A search was made for the biaxial strain in the (0001) plane that brought the volume per atom of Mg2ZnO3 (P-3m1) to 9.17 Å³, within 0.03 Å³, using calculations with r2SCAN+D4 in the unnamed code. No settings other than -2.4, -1.2, 0, +1.2 and +2.4 % could be used for the runs.

The first run, at -2.4 %, gave 9.02 Å³. The current value was too low, and because stretching a crystal usually gives it more volume, the search turned to the side this implied. At -1.2 % the result was 9.19 Å³.

As this was within the tolerance, the search stopped at that point. Interpolating between the runs, the setting for precisely 9.17 Å³ was estimated at about -1.34 %.